## Zr2HfTiO8 (P-42m): finding the strain along [001] under uniaxial stress that gives a chosen volume per atom

This section determines the strain along [001] under uniaxial stress at which Zr2HfTiO8 (P-42m) attains a volume per atom of 10.430 Å³, with a tolerance of 0.007 Å³. All runs use LDA in SIESTA. Calculations can be run only at the settings -3, -2, -1 and 0 %.

The search starts at 0 %, where the value is 10.476 Å³. The current value is too high. Since stretching a crystal usually gives it more volume, the setting should move accordingly. The next run uses -2 %. Its value is 10.383 Å³. A straight line through the last two runs reaches the target at about -1.0 %. The nearest available setting is -1 %, and it gives 10.429 Å³. With this result the target is met within the tolerance. In total the search took three runs.